Search among films with (110) faces that contain oxygen for a target band gap

This section records a search among 14 films with (110) faces that contain oxygen for one with a band gap of 4.96 eV, within 0.20 eV. Each candidate was calculated in turn with r2SCAN in VASP. Earlier calculations give the mean nearest-neighbour distance of all candidates, as listed below.

```
candidate	crystal structure	film	mean nearest-neighbour distance (Å)
Ge2N2O(110)	Cmc2_1	4.9 Å	1.75
ZrO2(110)	I4_1/amd	5.7 Å	1.97
Ta2O5(110)	C2/c	9.1 Å	1.89
V2Zn2O7(110)	C2/m	15.1 Å	1.77
Zn2CdO3(110)	Cmc2_1	10.1 Å	1.97
PbO2(110)	rutile	3.5 Å	2.15
CdO(110)	zinc blende	9.0 Å	2.15
SiO2(110)	I-42d	5.3 Å	1.62
TiO2(110)	rutile	9.8 Å	1.89
Li2SiO3(110)	Cmc2_1	4.6 Å	1.67
YAsO4(110)	I4_1/amd	7.5 Å	1.80
SnO2(110)	rutile	6.8 Å	2.01
Ba2YTaO6(110)	Fm-3m	6.0 Å	2.11
LiInO2(110)	I4_1/amd	9.2 Å	2.00
```

For films with (110) faces that contain oxygen, earlier results indicate that a larger mean nearest-neighbour distance mostly goes with a smaller value of band gap, and I chose the candidates with this in mind.

The first candidate is LiInO2(110), and its band gap comes out as 2.09 eV. The result lies below the target, so the next candidate was Li2SiO3(110), with a smaller mean nearest-neighbour distance of 1.67 Å. Its result is 4.70 eV. The linear estimate from the last two results is a mean nearest-neighbour distance of about 1.64 Å. Among the remaining crystals, SiO2(110) with 1.62 Å is nearest, and its result is 4.88 eV. This crystal is the one I was looking for.